We want the biaxial strain in the (100) plane at which YSc2GaN4 (I4/mmm) has a minimum direct gap of 0.31 eV. A tolerance of 0.01 eV is allowed. The runs use PBEsol in Quantum ESPRESSO. The setting is limited to a fixed set. It can take -3, -2, -1 and 0 %, and nothing in between.

At 0 %, the first run gives 0.43 eV.
The first run used the setting at one end of the range, and its value came out too high. Only settings on one side remain, so −1 % is next. It gives 0.37 eV.
A straight line through the last two runs reaches the target at about −2.0 %. The nearest available setting is −2 %. It gives 0.31 eV.
This meets the target of 0.31 eV. The search took three runs.

The table sums up the runs. The rows follow the order of calculation.

| strain (%) | minimum direct gap (eV) |
|---|---|
| 0 | 0.43 |
| −1 | 0.37 |
| −2 | 0.31 |